We look for a lattice parameter c of 6.990 Å, within 0.200 Å, among 12 crystals of the CdI2 type. The lattice parameter c is calculated with SevenNet-l3i5 in SevenNet, one candidate at a time. Each candidate comes with a known mean atomic mass, listed here:

```
candidate  mean atomic mass (u)
Ta2C                     124.64
CuPt2                    151.24
Nb2C                      65.94
Ni2Pd                     74.60
MnFe2                     55.54
LiAu2                    133.63
V2C                       37.96
Pt2Ru                    163.74
AgW2                     158.52
PdPt2                    165.53
Mn2Pd                     72.10
Al2Co                     37.63
```

Earlier results for crystals of the CdI2 type link the two properties: a higher mean atomic mass mostly comes with a larger lattice parameter c. This holds for crystals of the CdI2 type, and we use it to guide the choice.

Our first calculation is for Ni2Pd. It gives 6.232 Å. We are below the target. So we look for a higher mean atomic mass. LiAu2, at 133.63 u, gives 7.108 Å. The search is over after two runs: this crystal is the one we were looking for.